# Pressure required for a given lattice parameter c of Co3PtSi2Ge2 (Pm)

Calculations with PBEsol in Quantum ESPRESSO determine which pressure brings the lattice parameter c of Co3PtSi2Ge2 (Pm) to 5.88 Å, within 0.01 Å. The available settings are restricted to 0, 3, 6 and 12 GPa.

The search starts at 0 GPa, which gives 5.98 Å.

So far the result is too high. It is known that pressure usually shortens the lattice parameters. The next setting is therefore 6 GPa, and it yields 5.93 Å.

The last two runs define a straight line that meets the target at about 12.0 GPa. At 12 GPa, the nearest setting available, the result is 5.88 Å.

Result 5.88 Å at 12 GPa satisfies the target. The search ends after three runs.